# Finding the share of O replaced by N that gives TiNbO4 (Imm2) a wanted lattice parameter a

At what share of O replaced by N does TiNbO4 (Imm2) have a lattice parameter a of 3.918 Å, to within 0.001 Å? I find out with calculations in SIESTA 5.4.2, using AM05. Only the settings 0, 6.25, 12.5 and 25 % are open to calculation.

A first calculation at 12.5 % yields 3.909 Å. This lies too low, but from one point I cannot tell which way the setting should move. A second run at 6.25 % gives 3.913 Å. The direction was right but the step too short. At 0 %, further on, the result is 3.918 Å. With this value inside the tolerance, the search is complete after three runs.